## Matching a required maximum zone-centre phonon frequency without LO shift within crystals that contain carbon

Goal: pick, from 11 crystals that contain carbon, a crystal with a maximum zone-centre phonon frequency without LO shift of 1393.9 cm⁻¹ within 10.0 cm⁻¹. The maximum zone-centre phonon frequency without LO shift comes from PET-MAD-S 1.6 runs in UPET, one candidate at a time. Earlier calculations supply the mean nearest-neighbour distance for every candidate. The table collects these values.

```
candidate    structure  mean nearest-neighbour distance (Å)
Ti2MoCN2          P3m1                                 2.11
Si3SnC4           Pmm2                                 1.92
Hf2TiC2N          I4mm                                 2.22
ZnCO3             R-3c                                 1.45
GePb5C4            R3m                                 2.35
ZrNb4C2N3         R-3m                                 2.21
Ta3NbC4           C2/m                                 2.22
NbW2CN2             Pm                                 2.04
Hf2Nb3SiCN3       Imm2                                 2.23
HfNb2MoC4         C2/m                                 2.22
Hf4TiC2N3          R3m                                 2.24
```

Earlier results show a trend within crystals that contain carbon. A larger mean nearest-neighbour distance mostly comes with a lower maximum zone-centre phonon frequency without LO shift, which points to the next candidate.

Starting with Ta3NbC4, we obtain 626.1 cm⁻¹.

To raise the value, we pick a crystal with a smaller mean nearest-neighbour distance, ZnCO3 at 1.45 Å. It gives 1389.5 cm⁻¹.

This crystal meets the target of 1393.9 cm⁻¹, so the search ends after two runs.